We want to find the pressure at which Cd5HgSe6 (P-3m1) has a volume per atom of 21.71 Å³, within 0.03 Å³. The runs are done with LDA, using CP2K. It is worth stating the constraint explicitly: the only settings available for runs are 0, 0.5, 1 and 2 GPa.

We begin at 0 GPa and obtain 22.00 Å³. The value so far is too high. Since pressure lowers the volume per atom, the next setting should lie on the side this indicates, and so we take 1 GPa, which gives 21.72 Å³. That lies within the tolerance of the target, so the search ends here.